The candidates are 12 films that contain bromine. The goal is an electron affinity of 3.1 eV, within 0.1 eV. We calculate the electron affinity of one candidate after another, with r2SCAN in GPAW. We already have the band gap of each candidate from earlier calculations. They are listed below.

| candidate | crystal structure | film | band gap (eV) |
|---|---|---|---|
| Si2Ge2Br(0001) | – | 13 Å, H-capped, Br at the surface | 0.675 |
| KAgBr2(10-10) | P-3m1 | 14.7 Å | 2.628 |
| NaBr(110) | rock salt | 4.2 Å | 4.653 |
| RbBr(110) | rock salt | 12.4 Å | 4.424 |
| AgBr(001) | rock salt | 14.2 Å | 1.340 |
| RbBrO3(11-20) | R3m | 9.2 Å | 4.690 |
| Cs2PtBr6(110) | Fm-3m | 3.8 Å | 2.088 |
| CaBrCl(110) | P2/m | 7.1 Å | 5.226 |
| Rb2CuBr2Cl2(001) | Cmce | 7.1 Å | 1.045 |
| Rb2SnBr6(111) | Fm-3m | 12.3 Å | 1.927 |
| CsGeBr2Cl(010) | Cm | 16.0 Å | 2.602 |
| SrBrF(100) | P4/nmm | 4.2 Å | 5.470 |

We choose by band gap. For films that contain bromine, a larger band gap has mostly gone with a smaller electron affinity.

1. Si2Ge2Br(0001) is calculated first. Its electron affinity is 5.0 eV.
2. The result is above the target. We pick a crystal with a larger band gap. This is KAgBr2(10-10), at 2.628 eV. It gives 3.1 eV.

This is the crystal we were looking for.